The aim here is to find the biaxial strain in the (0001) plane that gives TiSnPb2O6 (R3m) a band gap of 3.947 eV within 0.020 eV. All calculations were done with HSE06 in VASP 6.6.1. Prior to these calculations, the crystal structures were relaxed with PBE. Only -2, -1, 0, +1 and +2 % can be used as settings.

At 0 %, the first calculation yields 4.049 eV. This is above the target, and a single run does not show which way to go, so I made a second run at +1 %. It gives 3.947 eV. The value is within the tolerance, so the search was complete after two runs.